## Ba4ZrHf3S12 (P-1): adjusting strain along [001] under uniaxial stress to reach a target volume per atom

This search concerns Ba4ZrHf3S12 (P-1): which strain along [001] under uniaxial stress gives a volume per atom of 24.223 Å³, within 0.020 Å³? Each run is a PET-OMat-S+D3(BJ) calculation in UPET. The settings available for the runs are -3, -2, -1 and 0 %, and no others.

At 0 %, the first result is 24.313 Å³. The value so far is too high. Since stretching a crystal usually gives it more volume, we move to -1 %, which gives 24.215 Å³. The value lies within the tolerance of the target, so no further runs are needed. Interpolation between the runs puts the exact value of 24.223 Å³ at roughly -0.92 %.